Finding the biaxial strain in the (100) plane at which the minimum direct gap of K6Si2O7 (P2_1/c) is 4.079 eV, within 0.010 eV, took several r2SCAN calculations in VASP 6.6.1, which I describe below. Runs are possible only at 0, +1.5, +3 and +4.5 %, so that is the set of settings to choose from.

The first run, at +4.5 %, gave 3.984 eV. Because the run at the end of the range already gave too low a value, the remaining candidates all lay on one side of it. Of those, +3 % was next, and it gave 4.082 eV. Since this lies within the tolerance, the search was complete after two runs.